The target was an effective hole mass of 0.38 mₑ, with a tolerance of 0.06 mₑ, and the candidates were 11 crystals of space group Pmm2. Each run used PBEsol in SIESTA 5.4.2 and covered a single candidate. We took the crystal structures as previously relaxed with PBE. The table below lists the minimum direct gap of each candidate, taken from earlier calculations.

```
candidate	minimum direct gap (eV)
ZrSnPb2O6	1.944
Zn5CdO6	0.439
TiSnPb2O6	1.660
TaNbO5	2.166
Al3AsP2	1.333
Cs2Pb2I3Cl3	1.819
YTlSeO	1.320
Ta3NbO10	2.345
YScAl2N4	0.838
Sr2HfTiO6	2.856
Ta2O5	2.528
```

The choice was guided by earlier results for crystals of space group Pmm2: among them, a larger minimum direct gap mostly came with a larger effective hole mass. We began with ZrSnPb2O6 and obtained 0.68 mₑ. Being too high, the result led to the choice of TiSnPb2O6, a crystal with a smaller minimum direct gap of 1.660 eV, which yielded 0.60 mₑ. According to a straight line through the two latest points, the target corresponded to a minimum direct gap near 0.879 eV. We chose YScAl2N4, whose minimum direct gap of 0.838 eV came closest, and obtained 0.41 mₑ. With 0.41 mₑ, YScAl2N4 met the target of 0.38 mₑ, after three runs.